This search goes through 15 crystals of space group P-6m2 looking for a maximum zone-centre phonon frequency without LO shift of 253.1 cm⁻¹, within 4.0 cm⁻¹. We run EAM in LAMMPS on one candidate at a time.

From previous calculations we know the mean nearest-neighbour distance for every candidate. Here they are:

| candidate | mean nearest-neighbour distance (Å) |
|---|---|
| Co2NiCu | 2.50 |
| CoNiPd | 2.44 |
| Fe2CoPd | 2.53 |
| Co3Pd | 2.52 |
| CoCu2Ag | 2.57 |
| Al7Ag | 2.83 |
| Co3Ni2Cu3 | 2.34 |
| TiTaCu2 | 2.70 |
| TiTaAg2 | 2.88 |
| CoCu3 | 2.53 |
| NiAg3 | 2.74 |
| FeCo2Pd | 2.53 |
| AgAu2Pt | 2.82 |
| TaAlW | 2.66 |
| Ni2Pd | 2.55 |

In earlier results for crystals of space group P-6m2, those with a larger mean nearest-neighbour distance have tended to show a lower maximum zone-centre phonon frequency without LO shift, and we use that to choose the next candidate.

The first candidate is CoCu3, and it gives 277.9 cm⁻¹.

That is too high, so we moved to a crystal with a larger mean nearest-neighbour distance: TaAlW, at 2.66 Å. It gives 254.6 cm⁻¹.

With that, we have found the crystal we wanted, and no further candidates need checking.